The mean nearest-neighbour distance of Hg2SeS (Cm) is to be brought to 2.595 Å, within 0.001 Å. The required biaxial strain in the (010) plane is found by runs with PBEsol, done in VASP. No settings other than 0, +0.8, +1.6 and +2.4 % can be used for the runs.

The search is started at 0 %. The result is 2.580 Å. +0.8 % is chosen next. The reason is that the current value is too low and stretching a crystal usually moves its atoms apart. The run at +0.8 % gives 2.586 Å. The last change helped, but not enough. So the search goes further, to +1.6 %. There, 2.593 Å is found. The direction was right, but the step was too short. The next run is made at +2.4 %. The result is 2.600 Å. Between +1.6 % and +2.4 %, no further settings are available. The target of 2.595 Å falls between their results, but neither is within the tolerance. The closer value, 2.593 Å, is given by +1.6 %. By a straight line between the two results, the target would be reached at about +1.83 %.

The runs are collected in the table below. They are given in the order in which they were carried out.

```
strain (%),mean nearest-neighbour distance (Å)
0,2.580
0.8,2.586
1.6,2.593
2.4,2.600
```